This search addresses the isotropic strain at which Hf (hcp) attains a volume per atom of 21.91 Å³ (tolerance 0.10 Å³), using the unnamed code at the PBE level. Calculations were restricted to -1.32, -0.9, 0, +2.29 and +3.51 %.

An initial run at 0 % yields 22.55 Å³.

The current value was too high. Given that a stretched lattice has more volume per atom, a run at -0.9 % was carried out, and 21.94 Å³ was found.

This result is within the tolerance, so the search was concluded.